The band gap of Ga2InN3 (I-4m2) as a function of biaxial strain in the (001) plane

At what biaxial strain in the (001) plane would the band gap of Ga2InN3 (I-4m2) reach 1.370 eV, within 0.006 eV? Calculations with G0W0@PBE in VASP 6.6.1 were used to find out. The calculations started from structures that had already been relaxed with PBEsol. Only a fixed set of settings was available for the simulations: -2, -1, 0, +1 and +2 %.

The first run, at -2 %, gave 1.474 eV. An extreme setting opened the search and produced a value above the target. The next step therefore went the only way left, to -1 %, where the result was 1.465 eV. The result moved toward the target without reaching it, so the search continued to +1 %, which gave 1.373 eV. That was close enough to 1.370 eV, and the search ended after three runs.